GeSnSe2 (single layer): biaxial strain in its plane required for a given maximum zone-centre phonon frequency without LO shift

Objective: a maximum zone-centre phonon frequency without LO shift of 227.95 cm⁻¹ ± 0.40 cm⁻¹ for GeSnSe2 (single layer), reached by adjusting the biaxial strain in its plane. Method: PBEsol, run in GPAW 26.7.0. Calculations are restricted to the settings 0, +1, +2 and +4 %.

A first run at 0 % gives a value of 223.56 cm⁻¹. Setting +2 % was chosen next. The first run, at the end of the available range, had given a value below the target, which leaves only settings on one side. The run with +2 % gives 228.09 cm⁻¹. This is within tolerance of the target, and the search ends. An interpolation between the runs places exactly 227.95 cm⁻¹ at about +1.94 %.